For Na2Li2SeO (R3m), we look for the pressure giving a minimum direct gap of 2.3 eV, accepting results within 0.1 eV. The calculations use PBE+D3(BJ) in CP2K 2026.2. Structural relaxation was carried out separately, using PBEsol, before the properties were calculated. Runs are possible at 0, 3, 6 and 12 GPa and at no other setting.

A first calculation at 0 GPa returns 1.7 eV. With the first run at the limit of the range giving too low a value, the remaining settings all lie on one side of it. Of these, 6 GPa is taken next. The result is 2.0 eV.

Drawing a straight line through the two most recent points suggests about 12.0 GPa. The closest setting that can be used is 12 GPa, yielding 2.3 eV. That is within the tolerance of the target value, and no further runs are needed.